**A search of films that contain tantalum for a given ionisation energy**

Which of 9 films that contain tantalum has an ionisation energy of 7.235 eV, within 0.080 eV? The ionisation energy is calculated with HSE06@PBE in GPAW, one candidate at a time. Before these calculations, the structures had been relaxed with PBEsol.

For each candidate, the band gap is known from earlier calculations. The table shows these values.

```
candidate	crystal structure	film	band gap (eV)
Ta2O5(100)	Pmmn	9.6 Å	4.195
TaAgS3(001)	Pnma	12.3 Å	1.425
TaPO5(100)	–	10 Å, O at the surface	4.490
BaTa2O6(100)	Pbam	6.1 Å	4.769
TaAlO4(001)	C2/m	12.3 Å	5.821
Ta2ZnO6(001)	C2	5.8 Å	5.502
LaTaSi2O8(100)	I-4m2	6.9 Å	5.088
Ta3In3Se4O8(001)	–	8 Å, Se at the surface	1.167
LaTaO4(010)	Cmc2_1	7.3 Å	5.235
```

The choice is guided by earlier results. For films that contain tantalum, a larger band gap mostly means a higher ionisation energy.

The first candidate is LaTaSi2O8(100). Its ionisation energy comes out at 8.422 eV. Too high. Next comes TaAgS3(001), whose band gap is smaller at 1.425 eV. Its result is 6.282 eV. Since the result is too low, the next choice is Ta2O5(100), with a larger band gap of 4.195 eV. The calculation gives 7.308 eV. Ta2O5(100) meets the target with 7.308 eV. That took three runs.